**A target density of states near the Fermi level among crystals that contain strontium**

The target is a density of states near the Fermi level of 0.637 states/eV per atom, with a tolerance of 0.040 states/eV per atom. We compute candidates from 14 crystals that contain strontium one after the other, using LDA in FLEUR MaX-R8.1. We take the crystal structures as relaxed with r2SCAN and do not relax them again.

For each candidate we already know the mean atomic mass, given below:

| candidate | mean atomic mass (u) |
|---|---|
| SrZn2N2 (P2/m) | 49.28 |
| SrPtSi3 (I4mm) | 73.39 |
| SrCd2O3 (Cmmm) | 60.07 |
| SrPd2SbAs (I4mm) | 99.43 |
| SrPd2 (cubic Laves) | 100.15 |
| SrCu2As2 (I4/mmm) | 72.91 |
| SrPd2Sb2 (I4/mmm) | 108.80 |
| SrVO3 (cubic perovskite) | 37.31 |
| SrPdAs (P6_3/mmc) | 89.65 |
| SrPtAs (P6_3/mmc) | 119.21 |
| SrHf5 (P2/m) | 163.34 |
| SrCu2P2 (I4/mmm) | 55.33 |
| BaSr4 (R-3m) | 97.56 |
| SrCu2O3 (Cmmm) | 43.78 |

Earlier results indicate that, among crystals that contain strontium, the density of states near the Fermi level is mostly higher when the mean atomic mass is higher. We let this guide the search.

We begin with SrHf5 and find 1.273 states/eV per atom.

The result lies above the target. We move to a lower mean atomic mass and choose SrPd2Sb2 (108.80 u), which yields 0.387 states/eV per atom.

From a linear estimate through the last two points, the target lies at a mean atomic mass of about 124.19 u. SrPtAs, at 119.21 u, comes closest and returns 0.658 states/eV per atom.

This crystal matches the target of 0.637 states/eV per atom, and the search stops after three runs.